## Density of states near the Fermi level among crystals that contain tantalum

The task is to find, among 9 crystals that contain tantalum, one with a density of states near the Fermi level of 0.76 states/eV per atom, within 0.02 states/eV per atom. Candidates are calculated one by one with AM05 in Quantum ESPRESSO. Before these calculations, the structures had been relaxed with PBE. The mean atomic mass is known for every candidate. It is given below:

```
candidate         mean atomic mass (u)
TaReMo2P4 (Pmm2)                 85.37
Ta2NbC3 (Immm)                   81.81
TaGe3Sn4 (P3m1)                 109.21
Ta2Sn (P6_3/mmc)                160.20
Ta2N (P-31m)                    125.30
Zr2TaN3 (P-3m1)                  67.57
Ta2Sb (P6_3/mmc)                161.22
TaW (Cmmm)                      182.39
TiTa3VC5 (I4mm)                  70.17
```

Earlier results for crystals that contain tantalum show that a higher mean atomic mass mostly goes with a higher density of states near the Fermi level. This guides the choice among these candidates.

First comes Ta2NbC3. The calculated density of states near the Fermi level is 0.32 states/eV per atom. The result is below the target, so we pick a crystal with a higher mean atomic mass. This is Ta2Sb, with 161.22 u. It yields 0.77 states/eV per atom. Its result lies within the tolerance of the target value, 0.76 states/eV per atom. This crystal is the one sought.